**Finding a crystal with the right volume per atom among crystals that contain oxygen**

The task is to pick, from 12 crystals that contain oxygen, the one whose volume per atom is 12.36 Å³ within 0.30 Å³. We work through the candidates one by one, using LDA in VASP. The table below gives the mean atomic mass of each candidate, which we know beforehand.

| candidate | mean atomic mass (u) |
|---|---|
| ZrGe3O8 (Cmmm) | 36.4 |
| LaYO3 (P3m1) | 55.2 |
| NaAlO2 (R-3m) | 20.5 |
| LiTaO3 (C2/m) | 47.2 |
| GaInO2 (P6_3/mmc) | 54.1 |
| La2TiFeO6 (P4/mmm) | 47.8 |
| NbO (Pm-3m) | 54.5 |
| NaTaS2O (P4/mmm) | 56.8 |
| ZrGe2SnO6 (P4/mmm) | 45.1 |
| Hf2TiVO8 (Pmmm) | 48.6 |
| MgCu3O4 (P3m1) | 34.9 |
| Zr5Sn3O (P6_3/mcm) | 92.0 |

Among crystals that contain oxygen, earlier results show that the volume per atom is mostly larger when the mean atomic mass is higher. This guides our choice of candidate.

First up is La2TiFeO6, for which we obtain 11.08 Å³.

To bring the value up toward the target, we try LaYO3, with a higher mean atomic mass of 55.2 u. The result is 14.26 Å³.

From a linear estimate through the last two points, the target lay near a mean atomic mass of 50.8 u. The nearest candidate left was Hf2TiVO8, with 48.6 u. Its result was 10.95 Å³.

A linear estimate from the last two results suggests a mean atomic mass of about 51.4 u. Among the crystals still left, GaInO2 is nearest, at 54.1 u. Its result is 12.31 Å³.

We are now close enough to the target of 12.36 Å³, and this crystal is the one we wanted.